# The electron affinity of AlN (wurtzite) and the thickness of a film with (11-20) faces that delivers it

Our target is an electron affinity of 2.969 eV for AlN (wurtzite), within 0.020 eV, and the setting to vary is the thickness of a film with (11-20) faces. Each run is a PBEsol calculation in VASP. Any answer has to come from a short list, since runs are available at 4.7, 6.2, 7.8 and 9.3 Å and nowhere in between.

The first run, at 9.3 Å, gives 2.893 eV. The search began at an extreme setting, and the result came out too low. That leaves settings on one side only. Trying 6.2 Å next gives 3.095 eV.

The target lies between the results at 6.2 Å and 9.3 Å, so the next run is at 7.8 Å, between the two. It gives 2.977 eV. That is within the tolerance, so the search stops here.

The table below lists every calculation described above, in the order in which it was carried out.

```
thickness (Å),electron affinity (eV)
9.3,2.893
6.2,3.095
7.8,2.977
```